## Tuning the volume per atom of Sc2PBr2Cl (Pmmm) through the biaxial strain in the (010) plane

To find the biaxial strain in the (010) plane at which Sc2PBr2Cl (Pmmm) attains a volume per atom of 24.090 Å³, within 0.090 Å³, we performed a series of PBE calculations with VASP 6.6.1. Since runs are possible only at -2, -1, 0, +1 and +2 %, the answer is restricted to these values.

The first calculation, at 0 %, gives 24.896 Å³.

It is known that stretching a crystal usually gives it more volume. As the current result was too high, this pointed to -1 % as the next setting, and the run there gave 24.468 Å³.

From a linear estimate through the previous two runs, the target should lie at about -1.9 %. The closest setting that can be used is -2 %, and it gives 24.044 Å³.

The result is thus within the tolerance, and the search concluded after three runs in total.